## A worked search: the maximum zone-centre phonon frequency without LO shift of crystals that contain zinc

Which of 16 crystals that contain zinc had a maximum zone-centre phonon frequency without LO shift of 640.62 cm⁻¹, within 10.00 cm⁻¹? To find out, we calculated the maximum zone-centre phonon frequency without LO shift of one candidate at a time, using HSE06 in the unnamed code.

For each candidate, the mean nearest-neighbour distance was available from earlier calculations, and we gathered these values into the table below.

| candidate | mean nearest-neighbour distance (Å) |
|---|---|
| LaZnSi (P6_3/mmc) | 2.7182 |
| Zn2Si (antifluorite) | 2.5583 |
| V2Zn5Al (C222) | 2.7008 |
| ScZnAsSe (R3m) | 2.5077 |
| Zn2SiSnP4 (I-4) | 2.3250 |
| Cu2ZnSnS4 (I-4) | 2.3453 |
| ZnCdO2 (P4/mmm) | 2.2583 |
| Mg3ZnTe4 (P-43m) | 2.7265 |
| NbZnAu6 (P4/mmm) | 2.8229 |
| ZnSnO3 (R-3) | 2.0328 |
| Zn2Sn (antifluorite) | 2.7766 |
| ZnSnAs2 (I-42d) | 2.5181 |
| Mg5ZnTe6 (P-31m) | 2.9361 |
| ZnBiAsSe (R3m) | 2.5637 |
| ZnAu2SiSe2S2 (C2) | 2.2900 |
| ZnSnAsP (R3m) | 2.4708 |

Among crystals that contain zinc, a larger mean nearest-neighbour distance had mostly gone together with a lower maximum zone-centre phonon frequency without LO shift in earlier results. This pattern helped us decide which candidate to try.

1. We began with ZnAu2SiSe2S2 and obtained a maximum zone-centre phonon frequency without LO shift of 467.88 cm⁻¹.
2. The last value was too low, so we looked for a smaller mean nearest-neighbour distance. With 2.0328 Å, ZnSnO3 fit, and it gave 645.88 cm⁻¹.

Its result fell within the tolerance of the target, and we ended the search after two runs.